### Which of the crystals of three elements has the wanted band gap

Which of 8 crystals of three elements has a band gap of 3.3 eV, within 0.1 eV? I calculated the band gap for one candidate at a time, using r2SCAN in VASP 6.6.1. The candidates and their known mean atomic masses are as follows.

```
candidate  structure  mean atomic mass (u)
Ga4SbP3         P3m1                  61.7
LaPO4         P6_222                  39.0
Zn4Se3S        P-43m                  66.3
GaCuSe2        P-4m2                  72.8
LaLuAs2       P4/mmm                 115.9
BeGeSb2         P3m1                  81.3
HfTi3O8         Pmm2                  37.5
AlBSb2           R3m                  70.3
```

Earlier results for crystals of three elements show that those with a higher mean atomic mass mostly have a smaller band gap. I used this to choose the candidates. I started with AlBSb2. Its band gap comes out as 0.0 eV. Below the target. HfTi3O8 has a lower mean atomic mass, 37.5 u, and gives 3.3 eV. This is the crystal I was looking for, so the search ends here.